This section searches 10 crystals that contain selenium for a crystal with a minimum direct gap of 0.974 eV, allowing a deviation of 0.070 eV. Calculations with optB88-vdW in SIESTA are carried out for one candidate after another. The crystal structures were relaxed beforehand with a different method, PBE. Each candidate's mean atomic mass is known beforehand and appears in the following table.

\begin{tabular}{lrr}
\hline
candidate & structure & mean atomic mass (u) \\
\hline
Mg6Te5Se & P3m1 & 71.90 \\
NaGaSe2 & I4/mcm & 62.66 \\
ZrSnSe2S2 & C2 & 72.00 \\
Ga2Se3 & Cc & 75.27 \\
Zn2Cd2Te3Se & R3m & 102.17 \\
MgHg3SeS3 & Pm & 100.15 \\
BaAg2SnSe4 & I222 & 98.46 \\
Zn5Se4S & R3m & 67.48 \\
Al2Se3 & Cc & 58.18 \\
MgCdSe2 & P3m1 & 73.66 \\
\hline
\end{tabular}

Earlier results for crystals that contain selenium indicate that the mean atomic mass and the minimum direct gap mostly move in opposite directions. Candidates with a higher mean atomic mass are therefore expected to have a smaller minimum direct gap. The first calculation is made for Al2Se3 and yields 2.101 eV. Because the last result is too high, the search moves to a crystal with a higher mean atomic mass, namely Ga2Se3 (75.27 u). The result is 0.973 eV. This is close enough to the target of 0.974 eV, and the search among the crystals ends here.